We searched for the share of In replaced by Ga that brought the mean nearest-neighbour distance of AlInP2 (P3m1) to 2.3860 Å, within 0.0030 Å, using PBEsol calculations in the unnamed code. Runs were limited to 0, 33.3, 66.7 and 100 %, and the answer was sought among these settings only.

The search began with a run at 66.7 % and a result of 2.3736 Å. Because the value was too low and one run could not tell the direction, the next run was placed at 33.3 %. It gave 2.3852 Å. This was within the tolerance, and the search ended there.